The task is to find a crystal with a minimum direct gap of 2.56 eV, within 0.09 eV. There are 11 crystals that contain selenium to choose from. We calculate them one by one with SCAN in GPAW.

For each candidate, earlier calculations provide the formation energy. The following table collects them.

| candidate | formation energy (eV/atom) |
|---|---|
| KNaSe (half-Heusler) | −1.20 |
| CsNaSe (half-Heusler) | −1.06 |
| Cd2TeSe (P3m1) | −0.57 |
| Cd3TeSe2 (I-4m2) | −0.62 |
| Zn2TeSe (P3m1) | −0.60 |
| Mg3TeSe2 (I-4m2) | −1.28 |
| PbSe (rock salt) | −0.57 |
| MgSn2SeS2 (I4/mmm) | −0.74 |
| Li2Se (antifluorite) | −1.42 |
| Zn3TeSe2 (I-4m2) | −0.66 |
| MgPb2SeS2 (I4/mmm) | −0.87 |

Earlier results for crystals that contain selenium show a pattern. Those with a higher formation energy mostly have a smaller minimum direct gap. We use this to choose the next candidate.

Our first choice is MgPb2SeS2. The calculated minimum direct gap is 1.47 eV. The result is too low. A crystal with a lower formation energy should help. We choose KNaSe, at −1.20 eV/atom, and get 2.58 eV. It is within the tolerance, so the search ends with this crystal.